Finding the biaxial strain in the (100) plane that gives SiSe2 (Ibam) the wanted minimum direct gap

We looked for the biaxial strain in the (100) plane at which the minimum direct gap of SiSe2 (Ibam) comes to 3.61 eV, give or take 0.02 eV. All runs were done with GLLB-SC in GPAW 26.7.0. For the structures, we relied on a prior relaxation with r2SCAN+D3(BJ). Runs exist for -1.5, 0, +1.5 and +3 % and for no other settings.

We start at 0 %, which gives 3.50 eV. Too low so far. To see which way the value moves, we add a run at +1.5 %, which gives 3.61 eV. This is close enough to the target of 3.61 eV, and the search ends after two runs.